## Which of the crystals of space group P4/mmm that contain sulfur has the wanted shear modulus

Among 9 crystals of space group P4/mmm that contain sulfur, which one has a shear modulus of 36.3 GPa, within 1.0 GPa? To answer this, we calculate the shear modulus with MACE-MPA-0 in MACE, one candidate after another.

The table below gives the mean nearest-neighbour distance of each candidate, taken from earlier calculations.

| candidate | mean nearest-neighbour distance (Å) |
|---|---|
| Li2BiSbS4 | 2.67 |
| Pb4Te2SeS | 3.14 |
| SrMgS2 | 2.86 |
| La2Ti2SO5 | 2.19 |
| TiCdSO2 | 2.19 |
| Mg2CdSnS4 | 2.67 |
| CeTiSO2 | 2.21 |
| CaTiSO2 | 2.21 |
| SmTiSO2 | 2.21 |

Earlier results suggest a rule that holds for crystals of space group P4/mmm that contain sulfur. Where the mean nearest-neighbour distance is larger, the shear modulus is mostly lower. We follow this rule in choosing candidates.

The first candidate is CaTiSO2. Its shear modulus comes out as 71.9 GPa.

Too high. We move to a larger mean nearest-neighbour distance and select Pb4Te2SeS, with 3.14 Å. There the value is 20.5 GPa.

A linear estimate from the last two results points to a mean nearest-neighbour distance near 2.85 Å. The closest candidate left is SrMgS2, with 2.86 Å. Its value is 36.1 GPa.

With this result the target is met. The search ends here.